**Picking a crystal from crystals that contain tin by its maximum zone-centre phonon frequency without LO shift**

Which of 11 crystals that contain tin had a maximum zone-centre phonon frequency without LO shift of 133.60 cm⁻¹, within 30.00 cm⁻¹? To find out, we calculated the maximum zone-centre phonon frequency without LO shift of one candidate at a time, using PBE in Quantum ESPRESSO 7.5. For each candidate, the bulk modulus was available from earlier calculations, and we gathered these values into the table below.

```json
[
  {"candidate": "HfSi2SnO8", "structure": "I-4m2", "bulk modulus (GPa)": 196.05},
  {"candidate": "ZnSnO3", "structure": "R32", "bulk modulus (GPa)": 157.56},
  {"candidate": "SnSiO4", "structure": "F-43m", "bulk modulus (GPa)": 104.50},
  {"candidate": "PtSn3S8", "structure": "R-3m", "bulk modulus (GPa)": 40.03},
  {"candidate": "SnC", "structure": "zinc blende", "bulk modulus (GPa)": 122.39},
  {"candidate": "CsRbSnI6", "structure": "F-43m", "bulk modulus (GPa)": 7.54},
  {"candidate": "SiSn", "structure": "wurtzite", "bulk modulus (GPa)": 55.63},
  {"candidate": "Si4SnC5", "structure": "I-4m2", "bulk modulus (GPa)": 191.49},
  {"candidate": "GeSnO4", "structure": "Cmmm", "bulk modulus (GPa)": 187.71},
  {"candidate": "KAgSnF6", "structure": "F-43m", "bulk modulus (GPa)": 34.84},
  {"candidate": "SnP", "structure": "rock salt", "bulk modulus (GPa)": 75.09}
]
```

Our choice was guided by earlier results for crystals that contain tin. In those, a higher bulk modulus had mostly come with a higher maximum zone-centre phonon frequency without LO shift. The first candidate was HfSi2SnO8, and its maximum zone-centre phonon frequency without LO shift came out as 967.24 cm⁻¹. Since the value was too high, the next candidate needed a lower bulk modulus. We took CsRbSnI6 (7.54 GPa), which gave 150.96 cm⁻¹. The value lay within the tolerance, so this crystal was the one, and the search was complete after two runs.